Which pressure sets the volume per atom of GeTe (R3m) to a given value

Target: volume per atom of GeTe (R3m) equal to 24.9 Å³ within 0.4 Å³, varying pressure. Method PBEsol, code unnamed. Only 0, 2.1, 4.5, 9 and 30 GPa can be run, and nothing in between.

A first run at 0 GPa yields 26.2 Å³.

The value so far is too high. Since pressure lowers the volume per atom, the next setting to try is 2.1 GPa, which gives 25.1 Å³. That is close enough to 24.9 Å³ to be within the tolerance, so no further runs are needed.